Minimum direct gap of MgHgO2 (R-3m) as a function of strain along [0001] under uniaxial stress

At which strain along [0001] under uniaxial stress does the minimum direct gap of MgHgO2 (R-3m) reach 2.35 eV, within 0.02 eV? Calculations with PBEsol in FLEUR answer this. Structures used here come from an earlier relaxation with r2SCAN. Runs are available only at -1.2, 0, +1.2 and +2.4 %.

The search starts at 0 %, which gives 2.30 eV. Since the value is too low and its trend unknown, the next run goes to +1.2 % and gives 2.15 eV. The direction was wrong. On the other side, at −1.2 %, the result is 2.34 eV. The value is close enough to the target, so no further run is needed. The search took three runs.